Exercise: which of 13 crystals that contain cadmium has a band gap of 3.2 eV, within 0.1 eV? The band gap is calculated one candidate at a time with LDA in GPAW. The crystal structures were relaxed beforehand with PBEsol. For all candidates, the mean atomic mass is available beforehand:

```
candidate            mean atomic mass (u)
MgCd5Te3Se3 (P3m1)                  100.5
HfCdO3 (Cm)                          67.8
Mg3ZnCd2Se6 (Cm)                     69.7
Mg2Cd2HgSe4S (Pm)                    82.2
ZnCdCu4Ge2Te8 (C2)                   99.9
Cd7HgTe8 (Cm)                       125.5
Na2CdSnSe3S (Cm)                     68.3
Zn2CdAg (Heusler)                    87.8
Y2CdSe4 (spinel)                     86.6
Mg2ZnCdSe4 (Pm)                      67.8
Cs2CdSeSO6 (R3m)                     53.2
Cd3Hg3Te4Se2 (P3m1)                 133.9
Cd2PI (R3m)                          95.7
```

The choice is guided by a trend seen in earlier results for crystals that contain cadmium: a higher mean atomic mass mostly comes with a smaller band gap.

Start with Mg3ZnCd2Se6. The result is 1.3 eV.

This is too low, so a crystal with a lower mean atomic mass is tried next: Cs2CdSeSO6, whose mean atomic mass is 53.2 u. It gives 3.2 eV.

This is the required crystal. The search took two runs.